# Locating the biaxial strain in the (100) plane at which Cr2WMoN4 (Cm) attains a given density

For Cr2WMoN4 (Cm), the question is which biaxial strain in the (100) plane brings the density to 9.56 g/cm³, within 0.03 g/cm³. This is answered by calculations with PBE in VASP. Runs are limited to -2.4, -1.2, 0, +1.2 and +2.4 %, and no intermediate settings are available.

The first run, at 0 %, gives 9.88 g/cm³. So far the value is too high. It is known that stretching a crystal usually lowers its density. The search therefore moves to +1.2 %, which gives 9.70 g/cm³.

The last two results define a straight line that meets the target at about +2.1 %. At +2.4 %, the nearest setting available, the value is 9.56 g/cm³. The target value is thus reached within the tolerance, and the search ends at this point.